# A crystal with a set substitution energy among lead-doped crystals that contain indium

Search among 12 lead-doped crystals that contain indium for a substitution energy of 0.7 eV within 0.1 eV, calculating one candidate at a time with PBE in the unnamed plane-wave code. The table gives the distance to the site's neighbours of each candidate, taken from earlier calculations.

| candidate | crystal structure | defect | mean distance to neighbours (Å) |
|---|---|---|---|
| GaInSbAs | Pmm2 | Pb-doped, cell of 32 atoms | 2.8998 |
| GaInTe2 | – | Pb-doped, sheet, cell of 36 atoms | 3.0423 |
| ScInO3 | R3c | Pb-doped, cell of 40 atoms | 2.3744 |
| NaSrIn3P4 | P-43m | Pb-doped, cell of 36 atoms | 2.6833 |
| InAgSe2 | I-42d | Pb-doped, cell of 32 atoms | 2.9629 |
| La3Ga2In3Tl | P3 | Pb-doped, cell of 27 atoms | 3.2962 |
| InCuSe2 | I-42d | Pb-doped, cell of 32 atoms | 2.8521 |
| InCuO2 | R-3m | Pb-doped, cell of 28 atoms | 2.4109 |
| InAlN2 | I-42d | Pb-doped, cell of 32 atoms | 2.3009 |
| AlGaIn2O6 | P-6m2 | Pb-doped, cell of 30 atoms | 2.3537 |
| In5As3P2 | Imm2 | Pb-doped, cell of 30 atoms | 2.7828 |
| Al4In4Sb3AsP4 | R3m | Pb-doped, cell of 32 atoms | 2.7875 |

Among lead-doped crystals that contain indium, a larger distance to the site's neighbours has mostly gone with a lower substitution energy in earlier results. The choice follows this.

1. Pb-doped NaSrIn3P4 first: 2.2 eV.
2. The result is too high, so Pb-doped La3Ga2In3Tl follows, its distance to the site's neighbours larger at 3.2962 Å. Result 0.2 eV.
3. The last two results, joined by a straight line, reach the target at a distance to the site's neighbours of approximately 3.1430 Å. The next candidate is therefore Pb-doped GaInTe2 (3.0423 Å), giving 0.9 eV.

For the wanted crystal, the search rule and the results so far give a distance to the site's neighbours between 3.0423 Å and 3.2962 Å. All untried candidates lie outside this range, so the search ends without a match. Pb-doped GaInTe2 came closest, at 0.9 eV.